A crystal with a set elastic constant C12, chosen from crystals of three elements

The elastic constant C12 of 9 crystals of three elements is calculated one by one with SOGGA11 in VASP 6.6.1 until one comes within 3.0 GPa of 71.2 GPa. Earlier calculations give the following formation energy for each of the candidates.

| candidate | structure | formation energy (eV/atom) |
|---|---|---|
| ScInN2 | P4/nmm | −0.7325 |
| Mg3BN3 | P4/mmm | −0.6914 |
| Ba2AuP | Heusler | −0.8415 |
| Ca2AuP | Heusler | −0.8869 |
| ZnGeAs2 | I-42d | −0.0768 |
| RuSbO3 | R3c | −0.4783 |
| V2SnC | P6_3/mmc | −0.5584 |
| ZnSnAs2 | I-42d | −0.1301 |
| Sr2AuP | Heusler | −0.8290 |

Since earlier results for crystals of three elements show a higher formation energy mostly going with a higher elastic constant C12, the formation energy is used to guide the choice. The first candidate is Ca2AuP, and its elastic constant C12 comes out as 15.3 GPa. This is too low, so a crystal with a higher formation energy is next: Mg3BN3, whose formation energy is −0.6914 eV/atom. It gives 31.9 GPa. The result is too low. Turning to a higher formation energy, the next candidate is RuSbO3 (−0.4783 eV/atom), which gives 205.7 GPa. A straight line through the last two results puts the target at a formation energy of about −0.6432 eV/atom. Of the candidates left, V2SnC comes nearest (−0.5584 eV/atom), and it gives 70.4 GPa. With this, the search has found the crystal it was looking for after four runs.